### MgS (rock salt): finding the right volume per atom for a target pressure

What volume per atom puts the pressure of MgS (rock salt) at -3.2 GPa? Within 0.2 GPa is good enough. We try settings one by one with HSE06 in the unnamed plane-wave code. The choices are 17.626, 17.962, 18.314 and 18.666 Å³. Those are the only settings we can run.

Let's begin at 18.666 Å³. We get -4.5 GPa. Our value is too low. Because a smaller volume means a higher pressure, the next step is 18.314 Å³. It gives -3.2 GPa. That is close enough to -3.2 GPa. The search is done after two runs.